# Selecting among films that contain aluminium by ionisation energy

The aim is to find, among 9 films that contain aluminium, a crystal whose ionisation energy comes to 3.1 eV within 0.1 eV. The ionisation energy of one candidate at a time is calculated with BLYP in SIESTA. Structural relaxation was done in a separate, earlier step with PBEsol, and the values here were computed on the resulting structures.

Earlier calculations supply the band gap of the candidates, and the table below gathers these values.

```
candidate          crystal structure                    film  band gap (eV)
GaAlAs2(11-20)                   R3m                   4.0 Å            1.8
Sc3AlN4(010)                    C2/m                   7.7 Å            0.6
AlGaO3(0001)                     R-3                  17.7 Å            3.9
Al3As2P(100)                   I-4m2                   4.0 Å            2.1
Al4C3(11-20)                    R-3m                   8.3 Å            1.0
ScAlN2(11-20)                   R-3m                   4.5 Å            0.2
Y3Al3S2O7(11-20)                   –   8 Å, S at the surface            3.1
YAlO3(11-20)                       –   8 Å, O at the surface            4.2
Y3Al3Se2O7(11-20)                  –  8 Å, Se at the surface            2.6
```

For films that contain aluminium, earlier results show that the band gap and the ionisation energy mostly rise together, with a larger band gap usually meaning a higher ionisation energy. This pattern guided which candidates were tried.

Calculating Y3Al3S2O7(11-20) first yields an ionisation energy of 7.0 eV.

To bring the value down, the search turns to ScAlN2(11-20), which has a smaller band gap of 0.2 eV. Its result is 3.1 eV.

This crystal is therefore the one the search was looking for, found after two runs.